Pressure and the lattice parameter c of SiS2 (Ibam)

For SiS2 (Ibam), which pressure gives a lattice parameter c of 5.4077 Å within 0.0080 Å? Calculations with PBE+D3(BJ) in VASP decide. The admissible settings are 0, 2, 4 and 8 GPa, and no others.

The first run is at 8 GPa and gives 5.3515 Å.

The value so far is too low. Since pressure usually shortens the lattice parameters, the next setting is 2 GPa, on the side this indicates. It gives 5.4563 Å.

By a straight line through the last two points, the target lies at about 4.8 GPa. Next run at 4 GPa, the nearest possible setting, gives 5.4111 Å.

That meets the target of 5.4077 Å within the tolerance, so no further run is needed.